The task: find the strain along [100] under uniaxial stress at which WMo2Si6 (C222) has a uniaxial stress of 3.57 GPa, within 0.80 GPa. We use PBEsol in the unnamed plane-wave code for each run. Only a fixed set of settings can be run: -2, -1, +1 and +2 %.

At -2 %, the first run gives -8.45 GPa. With the value too low, we look to what we know: more stretching needs more tensile stress. This points to -1 %, which gives -4.07 GPa.

A straight line through the last two runs reaches the target at about +0.7 %. The nearest available setting is +1 %. It gives 3.78 GPa. That falls within the tolerance. We are done after three runs.

The table below lists all of these runs, in the order they were made.

\begin{tabular}{lr}
\hline
strain (\%) & uniaxial stress (GPa) \\
\hline
-2 & -8.45 \\
-1 & -4.07 \\
1 & 3.78 \\
\hline
\end{tabular}